# Search over biaxial strain in the (0001) plane for a chosen strain normal to the plane of ScAgO2 (P6_3/mmc)

I search for the biaxial strain in the (0001) plane that gives ScAgO2 (P6_3/mmc) a strain normal to the plane of 0.53 % (tolerance 0.05 %), calculating with PBEsol in Quantum ESPRESSO. I can only run the calculations at -1, -0.5, +0.5 and +1 %.

The first setting I try is +1 %. Result: −0.51 %. A crystal that is stretched in a plane usually gets thinner across it. With the current value too low, that points me to −0.5 %, and the run there gives 0.25 %.

A straight line through the last two runs reaches the target at about −1.05 %. The nearest available setting is −1 %, which gives 0.51 %. This is close enough to 0.53 %, and the search ends.